**Progress on adjusting pressure to bring the volume per atom of Si3Ge2Sn3 (R3m) to a target value**

For Si3Ge2Sn3 (R3m), the task is to tune the pressure until the volume per atom is 25.366 Å³, within 0.040 Å³. Each setting is calculated with PBEsol in the unnamed code. The setup allows runs at 0, 0.5, 1, 1.5 and 2 GPa only, and nothing in between.

Our first calculation was done at 0 GPa. It gives 25.929 Å³.
Our current value was too high. Physics helps here: pressure lowers the volume per atom. That fixes the side of the next setting, 0.5 GPa, and the run there gave 25.730 Å³.
A straight line through the last two runs reaches the target at about 1.41 GPa. The nearest setting available is 1.5 GPa, and it gives 25.345 Å³.
With 25.345 Å³ at 1.5 GPa, the target is reached, and the search is complete after three runs.